We search for the biaxial strain in the (0001) plane that brings the in-plane stress of GaInSe2 (P-6m2) to 1.617 GPa within 0.200 GPa, using r2SCAN+D3(BJ) in VASP 6.6.1. Runs are available at -1.6, -0.8, +0.8 and +1.6 % and at no other setting.

The search begins at -1.6 %, which gives -1.765 GPa.

The value so far is too low. Since more stretching needs more tensile stress, the search moves to +0.8 %, which gives 0.786 GPa.

From the last two runs, a linear estimate puts the target at about +1.58 %. The run at +1.6 %, the nearest available setting, returns 1.507 GPa.

This falls inside the tolerance, and no further run is needed.